The pressure at which the change in volume per atom of Si2GeN4 (R3m) equals -2.38 % within 0.10 % is sought. Calculations are carried out with LDA in VASP. Runs are possible at the following settings only: 2.5, 5, 7.5 and 10 GPa.

The first run is made at 5 GPa and gives -1.63 %. As the value exceeds the target and the direction of change is not yet known, a further run at 2.5 GPa is carried out. It yields -0.83 %. A linear estimate places the target at about 7.3 GPa. Since 7.5 GPa is the nearest setting available, the next run is made there, with a result of -2.40 %. This is within the tolerance around the target of -2.38 %, and the search is ended after three runs.

The runs are summarized in the following table in chronological order.

```
pressure (GPa)	change in volume (%)
5	-1.63
2.5	-0.83
7.5	-2.40
```